Goal: find the pressure at which the lattice parameter c of Ga4Te3S3 (Immm) reaches 20.19 Å, within 0.02 Å. Calculations with PET-OMat-S in UPET 0.3.1. The available settings are 0, 1, 2 and 4 GPa, and no others can be run.

The starting run, at 2 GPa, yields 19.91 Å.

Current result: too low. Because pressure usually shortens the lattice parameters, 1 GPa is the setting to try next. The run gives 20.04 Å.

Straight-line estimate: -0.2 GPa. Next run at 0 GPa, the nearest available, returns 20.18 Å.

The target is met within tolerance after three runs. No further runs.